### Crystals of space group P-4m2: selection by maximum atomic spin moment

Target: maximum atomic spin moment of 4.514 μB, tolerance 0.300 μB, among 13 crystals of space group P-4m2. Maximum atomic spin moment is computed per candidate, using r2SCAN in the unnamed plane-wave code. For each candidate, mean nearest-neighbour distance is already known from earlier calculations:

```
candidate   mean nearest-neighbour distance (Å)
ZnCuO2                                    1.957
TiAl2GaSb4                                2.681
LaGdPt2Bi2                                2.950
Gd2MnCoPb2                                2.894
VSiC2                                     1.916
MgMnSe2                                   2.546
TiNbO4                                    1.957
V2AgSb3                                   2.794
Fe3Cu3Sb2                                 2.687
Gd2O3                                     2.302
MnTlCuN2                                  2.169
MnCdTe2                                   2.773
TiTaO4                                    1.971
```

Guide for the selection: in earlier results for crystals of space group P-4m2, mean nearest-neighbour distances and maximum atomic spin moments mostly rise together.

The first crystal calculated is TiNbO4, with a maximum atomic spin moment of 0.421 μB.

This lies below the target. A crystal with a larger mean nearest-neighbour distance is tried next: MgMnSe2, at 2.546 Å. The result is 4.277 μB.

The result is close enough to 4.514 μB, so this crystal is the one. Search finished.